Using PBEsol in VASP, we will search for the pressure at which the density of Al2BAsN4 (Cm) comes to 4.373 g/cm³, allowing a deviation of 0.009 g/cm³. You cannot pick any value you like here. Runs are possible at 0, 2, 4 and 6 GPa, and at no other settings.

To begin, a run at 0 GPa yields 4.300 g/cm³. So far the value is too low. Since pressure raises the density, the next setting should lie on the side this points to, so we try 2 GPa. It gives 4.346 g/cm³.

Next, we draw a straight line through the last two points. It meets the target near 3.2 GPa, so we run at 4 GPa, the closest setting, and get 4.391 g/cm³. No setting gives a result within the tolerance. The two neighbours 2 GPa and 4 GPa have results on either side of the target of 4.373 g/cm³, and 4 GPa is the closer of them with 4.391 g/cm³. A straight line between the two results would meet the target at about 3.2 GPa.

Here is a summary of all the runs, arranged in the order in which they were performed.

| pressure (GPa) | density (g/cm³) |
|---|---|
| 0 | 4.300 |
| 2 | 4.346 |
| 4 | 4.391 |